It is to be determined at which pressure the density of TaNbO4 (Cmmm) is 8.560 g/cm³, with a tolerance of 0.030 g/cm³. PBEsol calculations in CP2K 2026.2 are used for this. Calculations can be carried out only at the following settings: 0, 5, 10 and 20 GPa.

A first run was made at 0 GPa, giving 7.989 g/cm³.

With the value so far being too low, the search is moved towards 10 GPa, because pressure raises the density. This run gives 8.286 g/cm³.

A linear estimate from the last two runs places the target near 19.2 GPa. The closest available setting is 20 GPa, where 8.548 g/cm³ was obtained.

The tolerance is met, so the search is ended here.